Here is the search for a longitudinal speed of sound of 4.4 km/s, within 0.2 km/s, among 14 crystals that contain tin. Each candidate was calculated in turn with MACE-MPA-0 in MACE 0.3.16.

For each candidate, the mean nearest-neighbour distance is known from previous calculations:

```
candidate,mean nearest-neighbour distance (Å)
HfSi2SnO8 (Pm),1.872
Li2CoSnS4 (I-42m),2.342
SnSbClO2 (Cmcm),2.410
TiSiSn2O8 (P-1),1.886
Ti4Pt4SnPb3 (P-43m),2.715
CoAg2Sn (Pmm2),2.806
SnSiO4 (F-43m),1.671
InCuSn2O6 (R3),2.058
SrCaSn2O6 (P4/mmm),2.208
Cu4AgSn (C2),2.655
Ge4Sn3C3 (Cm),2.187
MnSnN2 (C2/m),2.277
NiCu2Ag3Sn2 (Pmm2),2.730
Si3Ge3SnC (Amm2),2.187
```

For crystals that contain tin, previous results suggest that the mean nearest-neighbour distance and the longitudinal speed of sound mostly move in opposite directions. Candidates with a larger mean nearest-neighbour distance should therefore have a lower longitudinal speed of sound, and I chose on that basis.

1. Ti4Pt4SnPb3 came first and gave 3.9 km/s.
2. Too low, so I picked SnSbClO2, whose mean nearest-neighbour distance of 2.410 Å is smaller. Its result was 3.7 km/s.
3. For SnSbClO2 the result went the opposite way from what the mean nearest-neighbour distance suggested, so the mean nearest-neighbour distance is not the only factor. With the result too low, MnSnN2 came next because of its smaller mean nearest-neighbour distance (2.277 Å). It gave 5.0 km/s.
4. A straight line through the last two results puts the target at a mean nearest-neighbour distance of about 2.338 Å. Of the candidates left, Li2CoSnS4 comes nearest (2.342 Å), and it gave 4.4 km/s.

That puts it within the tolerance, so I stopped the search with this crystal.